# Matching a desired formation energy within crystals of space group F-43m

Among 9 crystals of space group F-43m, we seek one with a formation energy of −1.72 eV/atom to within 0.10 eV/atom, calculating the formation energy with PBEsol in ABINIT for one candidate at a time. Earlier calculations provide the mean nearest-neighbour distance for every candidate, as summarised in the following table.

```
candidate	mean nearest-neighbour distance (Å)
Mg4HfSiO8	1.868
ZrSiO4	1.678
MgAl4CdO8	1.941
HfSiO4	1.673
SiGeO4	1.626
MgIn4CdO8	2.132
InAlSb2	2.712
TiSiO4	1.651
TiNbRhMo	2.711
```

Previous results for crystals of space group F-43m reveal a positive correlation: those with a larger mean nearest-neighbour distance mostly exhibit a higher formation energy. This informs the order of evaluation.

The search starts with SiGeO4, yielding −2.18 eV/atom.

With the value too low, a larger mean nearest-neighbour distance is sought, and Mg4HfSiO8 (1.868 Å) is selected. It returns −2.92 eV/atom.

Contrary to expectation, Mg4HfSiO8 takes the result further from the target. The mean nearest-neighbour distance is thus not all that matters, and the search proceeds. With the value too low, a larger mean nearest-neighbour distance is sought, and MgIn4CdO8 (2.132 Å) is selected. It returns −1.70 eV/atom.

Agreement with −1.72 eV/atom is achieved within the tolerance, identifying this crystal as the one sought.